Selecting one of the crystals that contain tungsten by its formation energy

I am looking for a crystal among 15 crystals that contain tungsten whose formation energy is -0.488 eV/atom, give or take 0.100 eV/atom. Each candidate is calculated separately with PBE in CP2K.

Earlier calculations give the mean nearest-neighbour distance for each candidate, as follows.

| candidate | mean nearest-neighbour distance (Å) |
|---|---|
| Zr2V2WMo (C2/m) | 2.79 |
| Ta4WMoC6 (P3m1) | 2.21 |
| Sr2MgWO6 (P4/mcc) | 2.08 |
| Ta3WC4 (Pm-3m) | 2.22 |
| TaW (CsCl type) | 2.80 |
| TiWSn4 (Fdd2) | 2.86 |
| Hf2Ti3W3Si8 (Pmm2) | 2.61 |
| Cs2HfWCl6 (P-3m1) | 2.77 |
| Cd3WPb3Sb2O14 (P321) | 2.02 |
| CsLiWO4 (I-4) | 2.02 |
| VWO4 (Cmmm) | 1.95 |
| Zr3WSi5Ge3 (P2) | 2.65 |
| WTeO6 (Fm-3m) | 1.90 |
| WAs2 (I4/mmm) | 2.68 |
| BaSrWMoO6 (P4/mmm) | 2.17 |

I picked the candidate using earlier results for crystals that contain tungsten, where the formation energy is mostly higher when the mean nearest-neighbour distance is larger.

1. First run: WAs2, giving 0.242 eV/atom.
2. The value lies above the target, which points to a smaller mean nearest-neighbour distance. The next candidate is Hf2Ti3W3Si8, with 2.61 Å, and it yields -0.286 eV/atom.
3. Above the target, so next comes Ta3WC4, whose mean nearest-neighbour distance is smaller at 2.22 Å. It gives -0.516 eV/atom.

That is within tolerance of the target, so this is the crystal the search was for.